## Target density of SiGeSn2 (R3m) by varying the pressure

Question: which pressure gives SiGeSn2 (R3m) a density of 5.098 g/cm³, to within 0.009 g/cm³? Runs with VASP 6.6.1 at the PBEsol level settle it. Runs are available only at 0, 0.5, 1 and 1.5 GPa.

The run at 0 GPa comes first and gives 5.074 g/cm³.

With the value too low and given that pressure raises the density, the search continues at 0.5 GPa: 5.119 g/cm³. No available setting reaches 5.098 g/cm³ within tolerance. It lies between the results for the neighbours 0 GPa and 0.5 GPa, of which 0.5 GPa is closer, with 5.119 g/cm³. A straight line between them gives about 0.27 GPa.